# How a crystal with a target minimum direct gap is picked out from crystals of space group Imm2 that contain phosphorus

Among 10 crystals of space group Imm2 that contain phosphorus, the one with a minimum direct gap of 1.887 eV is to be found, to within 0.060 eV. The candidates are calculated one at a time in VASP with SCAN. Before the search is started, the known values of volume per atom for the candidates are listed, taken from earlier calculations.

| candidate | volume per atom (Å³) |
|---|---|
| B5SbAs2P2 | 13.603 |
| GaIn4AsP4 | 24.896 |
| Ga3Sb2P | 25.549 |
| AlGaInP3 | 21.947 |
| AlIn4AsP4 | 24.868 |
| GaIn2SbP2 | 26.369 |
| AlIn2SbP2 | 26.509 |
| In4BAsP4 | 22.836 |
| Al4GaP5 | 20.382 |
| Ga5SbAs2P2 | 22.778 |

In earlier results for crystals of space group Imm2 that contain phosphorus, crystals with a larger volume per atom mostly showed a smaller minimum direct gap. Candidates are therefore picked with this trend in mind.

A value of 0.286 eV is obtained for In4BAsP4, the first candidate. A smaller volume per atom should bring the value up, so Al4GaP5 is chosen, with 20.382 Å³. Its result is 1.927 eV. This result lies within the tolerance, and the search among the crystals is stopped here after two runs.